Finding the biaxial strain in the (0001) plane that gives NaBiS2 (R-3m) a chosen volume per atom

We want the biaxial strain in the (0001) plane at which NaBiS2 (R-3m) has a volume per atom of 23.99 Å³, with a tolerance of 0.02 Å³. Each run is a PBE calculation in VASP. Only the following settings can be used in a run: -1.5, -1, -0.5 and 0 %.

Run 1 is at 0 % and gives 24.42 Å³. At this point the result is too high. It is known that stretching a crystal usually gives it more volume. Applying this, the next setting is -0.5 %, and the run gives 24.27 Å³. A straight line through the last two runs reaches the target at about -1.43 %. The nearest available setting is -1.5 %, and it gives 23.98 Å³. This lies within the tolerance around the target, and the search is complete after three runs.